### Selecting from crystals of space group Cm that contain phosphorus by their formation energy

The aim is to find, among 15 crystals of space group Cm that contain phosphorus, a crystal whose formation energy is −0.2467 eV/atom within 0.0200 eV/atom. We calculate one candidate after another, using PBEsol in VASP.

For each candidate, the volume per atom is available from previous calculations and is listed below.

| candidate | volume per atom (Å³) |
|---|---|
| Al3Ga3Sb5P | 27.36 |
| Ga5InAs5P | 23.11 |
| Al3Ga3As5P | 22.36 |
| ScAl2B5P8 | 14.59 |
| AlSbAsP | 23.95 |
| Zn3Al3As2PS3 | 20.67 |
| Al5As2P3 | 21.41 |
| AlGaIn2P4 | 22.75 |
| Al2GaP3 | 20.35 |
| Mg2ZnSi2GeP6 | 20.76 |
| Al3In2Sb2P3 | 25.68 |
| Ta2NbPO10 | 11.47 |
| AlGa2In3As3P3 | 24.05 |
| TaReWP3 | 14.48 |
| AlGaIn2AsP3 | 23.33 |

Previous results for crystals of space group Cm that contain phosphorus point to a simple trend, in which those with a larger volume per atom mostly also have a higher formation energy. The choice of candidates follows this trend.

The first candidate is Al3Ga3Sb5P, and its formation energy comes out as −0.1385 eV/atom. To bring the result down, we choose AlGa2In3As3P3, whose volume per atom is smaller at 24.05 Å³. The calculation gives −0.2463 eV/atom. Its value matches the target of −0.2467 eV/atom within the tolerance, so this is the crystal the search was meant to find.